Calculations with PET-OMat-S, run in UPET 0.3.1, are made one candidate at a time to find which of 17 crystals that contain cobalt reaches a Debye temperature of 457.9 K, within 9.0 K.

The known values of the mean atomic mass for all candidates are as follows.

```
candidate    structure  mean atomic mass (u)
La2Zn2CoNi7      P-6m2                 73.20
CoPdGe2         P2_1/c                 77.65
CoCu2Ag           P2/m                 73.47
ZnCo2Te4        spinel                 99.09
CoRuSi2           P4mm                 54.04
Ti2Co3PtSi2         Pm                 65.47
FeCoPt2           Pmm2                126.23
Fe2CoNi2           R3m                 57.60
CoIrSi2         Pmc2_1                 76.83
MnFe4Co6Ni5       Fmmm                 57.84
Co5CuTe8         F-43m                 98.50
Co2NiAg           Pmm2                 71.11
LiCo2O4         spinel                 26.97
Co2NiPd         P2_1/m                 70.74
FeCo2Ni           P3m1                 58.10
Fe2CoPt           P2/m                 91.43
Co3Cu            P-3m1                 60.09
```

Among crystals that contain cobalt, a higher mean atomic mass mostly goes with a lower Debye temperature, according to earlier results. The search uses this to choose the next candidate. First in line is CoPdGe2, with a calculated value of 351.2 K. This is too low, so a crystal with a lower mean atomic mass is tried next: Fe2CoNi2, whose mean atomic mass is 57.60 u. It gives 397.2 K. A linear estimate from the last two results places the target near a mean atomic mass of 31.14 u. The closest remaining candidate is LiCo2O4 (26.97 u), which yields 540.5 K. Next comes CoRuSi2, whose mean atomic mass of 54.04 u is closest to the linear estimate of 44.63 u. Its result is 464.4 K. This crystal is the one that was looked for, and the search ends here.